# Share of B replaced by Al and the bulk modulus of GaBP2 (R3m): locating a target value

Find the share of B replaced by Al for which the bulk modulus of GaBP2 (R3m) equals 88 GPa, within 1 GPa. The calculations use PBE and run in the unnamed plane-wave code. Calculations are available only at 0, 33.3, 66.7 and 100 %.

First, a run at 100 %. This gives 80 GPa. The first run used a setting at one end of the range, and its value is too low. Only settings on one side remain. The next run uses 33.3 %. It gives 96 GPa.

By a linear estimate, the target is reached at about 67 %. We take 66.7 %, the nearest setting. The run gives 88 GPa. This value is close enough to the target of 88 GPa. The search stops here.